My target is a volume per atom of 14.929 Å³ for TiPt3Si3Ge (Pm), with a tolerance of 0.020 Å³. I vary the share of Pt replaced by Pd and calculate each setting with PET-OMAD-S in UPET 0.3.1. My runs are restricted to 0, 33.3, 66.7 and 100 %.

I started at 66.7 %, which gives 15.131 Å³. The value is too high so far. With only one point the direction is unknown, so next I calculated at 100 % and got 14.921 Å³. This meets the target within the tolerance, so I concluded the search after two runs. To reach exactly 14.929 Å³, the interpolated setting would be about 98.7 %.